Target: a minimum direct gap of 0.551 eV, within 0.050 eV. Candidates: 11 crystals that contain copper. Each is calculated in turn with MS2 in GPAW. Structures were not relaxed in this step. They had been relaxed beforehand with r2SCAN.

The following table gives each candidate with its mean atomic mass, known beforehand.

```json
[
  {"candidate": "MgCu2GeTe4", "structure": "I-42m", "mean atomic mass (u)": 91.8},
  {"candidate": "LaCuO2", "structure": "R-3m", "mean atomic mass (u)": 58.6},
  {"candidate": "ZnCu2GeSe2S2", "structure": "Fmm2", "mean atomic mass (u)": 60.9},
  {"candidate": "Cs2K3CuTeO2", "structure": "P-4m2", "mean atomic mass (u)": 67.4},
  {"candidate": "BaCu2S2", "structure": "I4/mmm", "mean atomic mass (u)": 65.7},
  {"candidate": "VCu3SeS3", "structure": "R3m", "mean atomic mass (u)": 52.1},
  {"candidate": "ZnGaCuSe3", "structure": "Cm", "mean atomic mass (u)": 72.6},
  {"candidate": "Cu2O", "structure": "Pn-3m", "mean atomic mass (u)": 47.7},
  {"candidate": "Cu2AgPSe4", "structure": "I-42m", "mean atomic mass (u)": 72.7},
  {"candidate": "AlInCu2O4", "structure": "C2/m", "mean atomic mass (u)": 41.6},
  {"candidate": "AlGaCu2O4", "structure": "C2/m", "mean atomic mass (u)": 36.0}
]
```

Earlier results cover crystals that contain copper. Within this group, the minimum direct gap is mostly smaller when the mean atomic mass is higher. This trend guides the next choice.

Cu2O is calculated first. It gives 0.678 eV. Too high. The next pick is VCu3SeS3, whose mean atomic mass is higher, at 52.1 u. It gives 1.539 eV. The result for VCu3SeS3 moved away from the target. This goes against the rule of thumb. The mean atomic mass is not all that counts. Since the value is too high, Cu2AgPSe4 follows. Its mean atomic mass of 72.7 u is higher. The calculation gives 0.525 eV. The condition is fulfilled by this crystal. No further candidates are examined.